This section follows a search among 9 films that contain gallium for an ionisation energy of 6.161 eV, within 0.050 eV, in which the candidates are calculated one at a time with LDA in CP2K 2026.2. Before these calculations were made, the structures had been relaxed with a different method, r2SCAN. Earlier calculations provide the band gap for every candidate, as collected below.

| candidate | crystal structure | film | band gap (eV) |
|---|---|---|---|
| GaInSb2(11-20) | R3m | 8.9 Å | 0.61 |
| AlGa4Sb5(100) | Imm2 | 4.4 Å | 1.02 |
| GaAlAs2(100) | Pmn2_1 | 8.1 Å | 1.09 |
| Ga3AlN4(010) | Cm | 6.3 Å | 2.02 |
| AlGaInAs3(10-10) | P6_3mc | 3.5 Å | 1.52 |
| GaAlN2(11-20) | R3m | 4.7 Å | 1.31 |
| AlGaAsP(11-20) | P3m1 | 7.9 Å | 1.63 |
| GaInF6(11-20) | R-3 | 10.3 Å | 3.11 |
| AlGa2As3(11-20) | P3m1 | 8.0 Å | 1.06 |

Earlier results for films that contain gallium show that those with a larger band gap mostly have a higher ionisation energy as well, and this guides the choice among the candidates.

We begin with AlGa2As3(11-20), for which the calculation gives 5.161 eV.

This is too low, so a crystal with a larger band gap comes next: AlGaInAs3(10-10), whose band gap is 1.52 eV. It gives 5.250 eV.

Being too low, this points towards a larger band gap. The candidate Ga3AlN4(010), with a band gap of 2.02 eV, gives 6.183 eV.

The value lies within the tolerance, so this is the crystal the search was meant to find.